### In-plane stress of VMoN2 (P-3m1) as a function of biaxial strain in the (0001) plane

For VMoN2 (P-3m1), which biaxial strain in the (0001) plane gives an in-plane stress of 7.56 GPa? Within 1.00 GPa is close enough. Calculations with CHGNet 0.3.0 in the chgnet package will tell. We can only run the calculations at -3, -1.5, +1.5 and +3 %.

At +1.5 %, the starting point, the value is 3.93 GPa.

The result so far is too low. Physics gives a guide here: more stretching needs more tensile stress. Following it, we choose +3 % and obtain 8.16 GPa.

The target is met at +3 %, with 8.16 GPa. In total we needed two runs.

To hit 7.56 GPa exactly, one would need about +2.79 %, by interpolation between the runs.